Searching crystals of space group Fm-3m for a crystal with a wanted minimum direct gap

Among 10 crystals of space group Fm-3m, we look for a minimum direct gap of 3.8 eV, allowing 0.1 eV. Candidates are calculated one after another with PBEsol in GPAW.

From earlier calculations, the candidates have the following values of formation energy.

| candidate | formation energy (eV/atom) |
|---|---|
| K2AgBiI6 | −0.95 |
| Sr2TiSnO6 | −2.76 |
| K3ScF6 | −3.26 |
| Sr2HfSnO6 | −2.85 |
| KNa2TlF6 | −2.20 |
| Sr2ZnWO6 | −2.51 |
| Cs3BiCl6 | −1.65 |
| ScPb2SbO6 | −1.91 |
| Sr2ZrSnO6 | −2.84 |
| KNa2IrF6 | −2.04 |

Earlier results for crystals of space group Fm-3m show that those with a higher formation energy mostly have a smaller minimum direct gap, which guides our choice among them.

Our first calculation, for K3ScF6, yields 6.3 eV. To bring the value down, the search moves to a higher formation energy and takes ScPb2SbO6 (−1.91 eV/atom), which gives 2.6 eV. By a linear estimate the target lies at a formation energy of about −2.35 eV/atom. KNa2TlF6 (−2.20 eV/atom) is the nearest candidate left and gives 3.8 eV. This crystal fits the search, and no further candidates need to be checked.